The search covers 9 crystals of space group C2/m for a formation energy of -1.90 eV/atom, within 0.07 eV/atom. Each candidate is run separately with r2SCAN in GPAW 26.7.0.

The table gives the known mean atomic mass for every candidate.

| candidate | mean atomic mass (u) |
|---|---|
| Zr2Ti3N5 | 39.61 |
| BaGe2Pb | 122.45 |
| Au3BiTe4 | 163.79 |
| Pb2SeS | 131.36 |
| TiTaAl2C4 | 41.35 |
| ZrHf5N6 | 88.98 |
| TaNbRe2 | 161.57 |
| CsCrCl3 | 58.25 |
| TaNb2C3 | 67.13 |

Earlier results for crystals of space group C2/m show that a higher mean atomic mass mostly goes with a higher formation energy, which guides the choice.

1. TiTaAl2C4 comes first. Its formation energy is -0.25 eV/atom.
2. This is too high. The next candidate should have a lower mean atomic mass. Zr2Ti3N5, at 39.61 u, gives -1.89 eV/atom.

This crystal fits the target, so the search stops here.